## Finding the strain along [1-100] under uniaxial stress that gives PdTe2 (CdI2 type) a desired density

We want to find the strain along [1-100] under uniaxial stress at which PdTe2 (CdI2 type) has a density of 7.920 g/cm³, to within 0.004 g/cm³, using MACE-MPA-0 calculations in MACE. Calculations are available only at the following settings: -2, -1, 0, +1 and +2 %.

The search opens with a run at 0 %, which gives 7.878 g/cm³. The value so far is too low. Since stretching a crystal usually lowers its density, the next setting to try is -1 %, which gives 7.900 g/cm³.

From a linear estimate based on the last two runs, the target should be reached near -1.9 %. The closest setting we can use is -2 %, and it yields 7.923 g/cm³. This is close enough to 7.920 g/cm³ to end the search, which took three runs in total.